## Searching crystals that contain boron for a wanted density

Question: which of 14 crystals that contain boron reaches a density of 6.7 g/cm³, to within 0.3 g/cm³? Candidates are run one after another with PBEsol in the unnamed code. Here is the mean atomic mass of every candidate, known beforehand:

| candidate | mean atomic mass (u) |
|---|---|
| AlBP2 (R3m) | 25 |
| In3BN4 (Pm) | 51 |
| B5As2PN2 (R3m) | 26 |
| TiWBC (R3m) | 64 |
| Al3InB2P6 (Cm) | 34 |
| NiPdB (P4/mbm) | 59 |
| InBP2 (P-4m2) | 47 |
| Mo6BC3 (Amm2) | 62 |
| GaAg2BTe4 (I-4) | 101 |
| Mg4CoNiIr10B4 (P4/m) | 109 |
| LiSiBO4 (I-4) | 16 |
| LuAl2BO6 (R32) | 34 |
| AlBSbAs (Pc) | 59 |
| VPbB2O6 (R-3) | 38 |

In earlier results for crystals that contain boron, the ones with a higher mean atomic mass have mostly had a higher density too. We use this to pick the next candidate.

First up is LuAl2BO6. Its density comes out at 6.0 g/cm³.

The result is below the target, so the next candidate should have a higher mean atomic mass. InBP2, with 47 u, comes out at 4.4 g/cm³.

That went the wrong way: InBP2 is further from the target, which shows that the mean atomic mass doesn't decide everything. We carry on. Since that is too low, we pick TiWBC, whose mean atomic mass is higher at 64 u. Its result is 10.1 g/cm³.

From the last two results, a straight line suggests a mean atomic mass of roughly 54 u. We try In3BN4 (51 u), the nearest remaining, and get 6.7 g/cm³.

This crystal is the one we were after, and the search ends.